## Adjusting biaxial strain in the (001) plane to obtain a given minimum direct gap for Mg3Zn3Se5S (Cm)

The question taken up next concerns Mg3Zn3Se5S (Cm): which biaxial strain in the (001) plane gives it a minimum direct gap of 2.068 eV, to within 0.020 eV? It is settled by calculations with r2SCAN in VASP. Calculations are available at 0, +0.75, +1.5 and +2.25 % and at no other settings.

Starting at 0 % gives a value of 2.302 eV. The first run was placed at one end of the range of settings, and its result came out too high. Only settings on one side are left to try, so the search moves to +1.5 %, which gives 2.126 eV. A linear estimate from the last two results puts the target near +1.99 %. The closest setting that can be used is +2.25 %, where the result is 2.024 eV. Between +1.5 % and +2.25 %, two adjacent settings, the target of 2.068 eV is passed, but both results miss it by more than the tolerance. Of these, +2.25 % comes nearest, at 2.024 eV. Linear interpolation places the target at about +1.93 %.